The goal is a lattice parameter a of 5.6104 Å, within 0.0040 Å, for VFeSb (half-Heusler). The setting to adjust is the pressure, and each run uses LDA in CP2K 2026.2. Runs can only be set up at the following settings: 0, 2, 4, 6 and 8 GPa.

At 0 GPa, the first run gives 5.6863 Å. So far the result is too high, and it is known that pressure usually shortens the lattice parameters. The search therefore continues with 2 GPa and obtains 5.6665 Å. Next, a linear estimate from the last two runs gives about 7.7 GPa, so the run is made at 8 GPa. It gives 5.6128 Å. With this, the result is within the tolerance and we stop after three runs.